# Crystals that contain antimony screened by elastic constant C11

Our candidates are 9 crystals that contain antimony. The goal is an elastic constant C11 of 78.6 GPa, within 2.0 GPa. Each calculation uses PBE+D3(BJ) in VASP and covers one crystal.

Here is the volume per atom of each candidate, as found in earlier calculations.

```
candidate      structure  volume per atom (Å³)
AlSb         zinc blende                 29.17
BiSbI6              P312                 41.42
AgSbI4              P3m1                 33.45
SbAsSe3              R3m                 24.19
InSb         zinc blende                 35.04
SnBi2Sb2Te7        P-3m1                 32.26
Sb2I3Cl3            P31m                 35.15
GaSb         zinc blende                 28.83
Sb2Te2S              R3m                 28.44
```

Earlier results give us a rule of thumb for crystals that contain antimony. When the volume per atom is larger, the elastic constant C11 is mostly lower. This guides which candidate we try.

We begin with InSb and get 58.4 GPa.

That is too low. So next we pick a crystal with a smaller volume per atom: SnBi2Sb2Te7, at 32.26 Å³. It gives 80.4 GPa.

This is the crystal we were looking for.